Calculations with PBE in VASP 6.6.1, done for one candidate at a time, are used to find which of 11 sheets that contain hydrogen has an ionisation energy of 4.32 eV, within 0.10 eV.

Listed below is the band gap for each candidate, as found in earlier calculations.

| candidate | band gap (eV) |
|---|---|
| GaHO2 | 2.7 |
| CaMgH4O4 | 3.4 |
| AlHSO | 3.6 |
| AlHS2 | 2.0 |
| H3BrO | 5.2 |
| MgH2O2 | 3.3 |
| CaCdH4O4 | 2.8 |
| CaHgH4O4 | 1.8 |
| CaZnH4O4 | 2.8 |
| ZnH2O2 | 2.3 |
| H3OF | 7.1 |

Since earlier results for sheets that contain hydrogen show a higher ionisation energy mostly where the band gap is larger, the candidates are chosen with this in mind. A first calculation, for CaCdH4O4, yields an ionisation energy of 4.59 eV. With the value above the target, GaHO2 is tried next for its smaller band gap of 2.7 eV. The result is 5.86 eV. Against the rule of thumb, GaHO2 moved the result away from the target. Clearly the band gap is not the only factor, and the search goes on. Since the result is too high, the next candidate has a smaller band gap. CaHgH4O4, with 1.8 eV, gives 4.36 eV. With this crystal found, the search is complete after three runs.